Sought: one of 10 crystals of two elements with a mean nearest-neighbour distance of 2.87 Å, within 0.02 Å. Candidates are calculated one at a time with PET-OMat-S+D3(BJ) in UPET. For all candidates the mean atomic mass is known and listed below.

```
candidate  structure  mean atomic mass (u)
SrH2            Pnma                 29.88
SnO2        I4_1/amd                 50.24
ZrO2        P4_2/nmc                 41.07
SiS2            Pa-3                 30.74
BiBr3         P6_322                112.17
CdS             P3m1                 72.23
PbO           Pmn2_1                111.60
BeCl2           Ibam                 26.64
CoGe           P2_13                 65.78
Al2S3             Cc                 30.03
```

Earlier results for crystals of two elements show that a higher mean atomic mass mostly goes with a larger mean nearest-neighbour distance. This guides the choice of candidates.

First candidate: Al2S3. Its mean nearest-neighbour distance comes out as 2.22 Å. The result lies below the target, so BiBr3 is tried next, as its mean atomic mass is higher (112.17 u). It gives 2.88 Å. This meets the target within the tolerance, so the search ends here with this crystal.